The estimated Vickers hardness across crystals that contain antimony: a search for a set value

Among 11 crystals that contain antimony, one with an estimated Vickers hardness of 2.5 GPa to within 0.1 GPa is sought. Candidates are calculated one after another, using SevenNet-0 in SevenNet. Earlier calculations give the following values of formation energy for the candidates.

```
candidate      structure  formation energy (eV/atom)
AlGa7SbP7             Cm                      -0.392
Al2Ga5SbAs6          R3m                      -0.339
Al2In4SbAs4P          P1                      -0.287
AlIn2SbAs2          P3m1                      -0.241
AlGa2SbAs2          Imm2                      -0.302
Ga3SbAs2            P3m1                      -0.258
Ga3InSb4            Amm2                      -0.127
Ga4SbAsP2          P-42m                      -0.306
Al3In3Sb2As3P       P31m                      -0.283
GaIn2Sb3              Cc                      -0.119
Al4BSbAs4           Imm2                      -0.261
```

For crystals that contain antimony, earlier results indicate that the estimated Vickers hardness is mostly lower where the formation energy is higher. This trend is used to select the next candidate.

The search begins with Ga4SbAsP2, which gives 3.9 GPa. As the result lies above the target, Ga3InSb4 is chosen next for its higher formation energy of -0.127 eV/atom. It yields 2.2 GPa. Since the value falls short of the target, the search moves to a lower formation energy and takes AlIn2SbAs2 (-0.241 eV/atom). Its result is 2.4 GPa. The result agrees with the target of 2.5 GPa within the tolerance, and this crystal is therefore the one that was sought.